We look for the biaxial strain in the (001) plane that gives ZnSnP2 (I-42d) a band gap of 0.76 eV, within 0.02 eV, using PBEsol calculations in GPAW 26.7.0 with local orbitals. Before these calculations, the structures had been relaxed with another method, HSE06. Keep in mind that calculations are possible at -2, -1, 0, +1 and +2 % only.

Starting at 0 %, the result is 0.80 eV.

Next, to find out which way to move from a value that is too high, we run at −1 %: 0.82 eV.

A straight line through the last two runs reaches the target at about +2.0 %. The nearest available setting is +2 %, which gives 0.59 eV.

The target lies between the results at 0 % and +2 %, so the next run is at +1 %, between the two. It gives 0.70 eV.

In the end, neither 0 % nor +1 % gives a result within the tolerance, although 0.76 eV lies between their results and the two settings are neighbours. The closer one is 0 %, at 0.80 eV. A straight line through both results hits the target near +0.4 %.

In the table that follows, the runs described above are given in the same order as they were run.

<table>
<tr><th>strain (%)</th><th>band gap (eV)</th></tr>
<tr><td>0</td><td>0.80</td></tr>
<tr><td>−1</td><td>0.82</td></tr>
<tr><td>2</td><td>0.59</td></tr>
<tr><td>1</td><td>0.70</td></tr>
</table>